The aim was to find which of 12 films that contain iodine had a surface energy of 0.29 J/m², within 0.02 J/m². The surface energy was calculated for one candidate at a time with PBEsol in GPAW 26.7.0.

Each candidate's mean nearest-neighbour distance, known from previous calculations, is shown in the table below.

```
candidate,crystal structure,film,mean nearest-neighbour distance (Å)
Co2AsI(11-20),P-6m2,10.8 Å,2.386
KNaI2(11-20),R-3m,9.4 Å,3.181
CuI(10-10),wurtzite,7.3 Å,2.514
CsBaI3(010),Pnma,5.2 Å,3.399
BaSrPI(11-20),R3m,9.2 Å,3.039
SrZrPI(11-20),R3m,8.1 Å,2.711
NaI(110),rock salt,9.1 Å,3.087
KI(001),rock salt,10.5 Å,3.474
CsPbI3(010),Pnma,4.8 Å,3.132
CsI(110),CsCl type,9.6 Å,3.875
Rb2IBr(110),P4/mmm,10.6 Å,3.466
BaIF(100),P4/nmm,4.6 Å,2.847
```

Earlier results for films that contain iodine showed that those with a larger mean nearest-neighbour distance mostly had a lower surface energy. This guided the choice of candidates.

The first candidate was Rb2IBr(110), with a surface energy of 0.09 J/m².

The result was too low. Next came BaSrPI(11-20), with a smaller mean nearest-neighbour distance of 3.039 Å, which gave 0.60 J/m².

Drawing a straight line through the last two results gave a mean nearest-neighbour distance of about 3.299 Å. CsBaI3(010), at 3.399 Å, was closest among those left and gave 0.14 J/m².

A linear estimate from the last two results pointed to a mean nearest-neighbour distance of about 3.282 Å. The nearest remaining candidate was KNaI2(11-20) (3.181 Å), which gave 0.19 J/m².

Too low, so the search moved to a smaller mean nearest-neighbour distance, choosing NaI(110) at 3.087 Å. It gave 0.22 J/m².

Search stopped after five runs. The results and the guiding rule placed the mean nearest-neighbour distance of the wanted crystal between 3.039 Å and 3.087 Å. No candidate left untried had a mean nearest-neighbour distance in that interval. Closest result: NaI(110), with 0.22 J/m².